**Which of the crystals of space group R3 has the wanted elastic constant C44?**

This search covers 9 crystals of space group R3. The target is an elastic constant C44 of 101.1 GPa, within 3.0 GPa. We run SevenNet-l3i5 in SevenNet for one candidate at a time. Earlier calculations provide one more number per candidate, the volume per atom. See the table.

| candidate | volume per atom (Å³) |
|---|---|
| Mg2SiGeO6 | 9.5 |
| HfTiMn2O6 | 11.8 |
| ScAlGaInS6 | 20.0 |
| HfZn2SnO6 | 11.8 |
| LiTaNbAgO6 | 12.1 |
| Al2Hg3S6 | 25.5 |
| ScAl5N6 | 11.2 |
| Nb3AlPtMo3 | 16.6 |
| LiTi2SbS6 | 20.1 |

Which candidate comes next? For crystals of space group R3, earlier results help. A larger volume per atom there mostly means a lower elastic constant C44. The search begins with LiTi2SbS6, which gives 13.8 GPa. This is too low. So we pick a crystal with a smaller volume per atom: ScAl5N6, with 11.2 Å³. It gives 100.3 GPa. With 100.3 GPa, ScAl5N6 meets the target. In total we made two runs.